The question addressed here was at which biaxial strain in the (0001) plane the minimum direct gap of Si11Sn (R3) would equal 0.46 eV to within 0.04 eV. It was answered with RPBE calculations in GPAW. Structural relaxation had been carried out beforehand with LDA, and those structures were used without change. The grid of settings comprised 0, +1.5, +3 and +4.5 % only.

The first run, at +4.5 %, gave 0.23 eV.

The starting run was made at the end of the available range, and its value was too low. Only settings on one side were left, and +1.5 % was tried next. It gave 0.70 eV.

According to a linear estimate based on the last two runs, the target lay at about +3.0 %. The next run was therefore made at +3 %, giving 0.46 eV.

This agreed with the target of 0.46 eV within the tolerance, and no more runs were needed after three runs.